# On the share of In replaced by Al required for a given mean nearest-neighbour distance in GaInP2 (Cm)

Using UPET 0.3.1 and PET-MAD-S 1.6, a series of runs was performed on GaInP2 (Cm) to locate the share of In replaced by Al at which its mean nearest-neighbour distance equals 2.335 Å within 0.002 Å. Calculations are available only at 0, 33.3, 66.7 and 100 %.

The search begins at 66.7 %, where the result is 2.311 Å. The result lies too low, and one run alone does not indicate the direction of change. A second calculation at 100 % yields 2.302 Å. The last step went in the wrong direction, so the next run is made on the other side, at 33.3 %, giving 2.325 Å. According to a straight line through the last two values, the target should be met at roughly 4 %. The run at 0 %, the nearest setting available, gives 2.335 Å. With 2.335 Å at 0 %, the target of 2.335 Å is met after four runs.